Question: which of 9 crystals that contain lanthanum has a minimum direct gap of 5.063 eV, within 0.090 eV? The minimum direct gap is calculated one candidate at a time with r2SCAN+D3(BJ) in VASP. The crystal structures had been relaxed with PBEsol before these calculations.

Candidates with their known mean atomic mass:

| candidate | structure | mean atomic mass (u) |
|---|---|---|
| LaAlO3 | Cmcm | 42.78 |
| La3Al3N2O6 | Cm | 44.41 |
| LaIn2BiO6 | P-3m1 | 67.35 |
| LaBN2 | P-1 | 44.43 |
| LaAgNCl | R3m | 74.06 |
| KLaF4 | P-6m2 | 42.33 |
| LaCuO2 | R-3m | 58.61 |
| LaAlO3 | cubic perovskite | 42.78 |
| LaAgF4 | P-6m2 | 53.80 |

Among crystals that contain lanthanum, a higher mean atomic mass has mostly gone with a smaller minimum direct gap in earlier results. The search uses this to pick candidates. LaCuO2 is calculated first and gives 2.759 eV. Too low. LaAlO3 (Cmcm), whose mean atomic mass is 42.78 u, is lower in mean atomic mass and gives 5.012 eV. Result for LaAlO3 (Cmcm): 5.012 eV, which meets the target.